# Mean nearest-neighbour distance of CsScBr2Cl (P4/mmm) as a function of biaxial strain in the (110) plane

The question addressed here is at which biaxial strain in the (110) plane the mean nearest-neighbour distance of CsScBr2Cl (P4/mmm) comes to 2.8817 Å within 0.0020 Å. Calculations with PET-MAD-S 1.6 in UPET provide the answer. Runs can be carried out at 0, +0.75, +1.5 and +2.25 %, and at no other setting.

A first calculation at 0 % yields 2.8597 Å. The value obtained so far is too low. Since stretching a crystal usually moves its atoms apart, the next run uses +1.5 %, which gives 2.8819 Å. The result therefore matches the target of 2.8817 Å within the tolerance, and no further runs are needed.